# Which of the crystals of two elements reaches a wanted Debye temperature

Among 13 crystals of two elements, I search for a Debye temperature of 274.4 K within 8.0 K, using PBE+D3(BJ) in Quantum ESPRESSO for one candidate after another.

I already have the mean atomic mass for every candidate, as listed here.

| candidate | structure | mean atomic mass (u) |
|---|---|---|
| InP | zinc blende | 72.9 |
| ZnO | wurtzite | 40.7 |
| SrCl2 | fluorite | 52.8 |
| CaCl2 | fluorite | 37.0 |
| InAs | zinc blende | 94.9 |
| LuS | rock salt | 103.5 |
| CdO | rock salt | 64.2 |
| P2Se3 | R-3m | 59.8 |
| BaCl2 | fluorite | 69.4 |
| BaCl2 | Pnma | 69.4 |
| TeSe11 | C2 | 83.0 |
| ZnO | P4_2/mnm | 40.7 |
| SiC | Cmmm | 20.0 |

My choice was guided by earlier results for crystals of two elements. In these, a higher mean atomic mass mostly comes with a lower Debye temperature.

For SiC, the first candidate, I get 672.8 K. The result is too high. I move to a higher mean atomic mass and try InAs (94.9 u), which gives 233.7 K. The last two results, joined by a straight line, suggest a mean atomic mass of about 88.0 u. I take TeSe11 (83.0 u) as the nearest candidate left and get 210.2 K. The result for TeSe11 moved away from the target, against the rule of thumb, so the mean atomic mass is not all that counts. I continue the search. Since the value is below the target, I choose BaCl2 (fluorite), whose mean atomic mass is lower at 69.4 u. Its result is 194.9 K. Contrary to the rule of thumb, BaCl2 (fluorite) took the value further from the target. The mean atomic mass clearly does not decide everything, and I go on. Since the value is below the target, I choose SrCl2, whose mean atomic mass is lower at 52.8 u. Its result is 236.2 K. Drawing a straight line through the last two results, I expect the target at a mean atomic mass of about 37.4 u. CaCl2, with 37.0 u, is nearest and gives 278.1 K. CaCl2 meets the target with 278.1 K, after six runs.